### Finding the biaxial strain in the (001) plane that gives Ga2In2Sb3As (Cm) the wanted density

At which biaxial strain in the (001) plane does Ga2In2Sb3As (Cm) have a density of 5.53 g/cm³? We accept a deviation of 0.01 g/cm³. The calculations use PBEsol in the unnamed code. Pick the setting from this list: 0, +0.5, +1 and +1.5 %. Other values cannot be run.

The search starts at 0 %, with a result of 5.62 g/cm³. With +1 % we get 5.56 g/cm³. We chose this setting because the last value was too high and stretching a crystal usually lowers its density. We draw a straight line through the last two results. It meets the target at about +1.50 %. We run at +1.5 %, the closest setting we have, and get 5.53 g/cm³. We are close enough to 5.53 g/cm³ now, so we stop. In total we made three runs.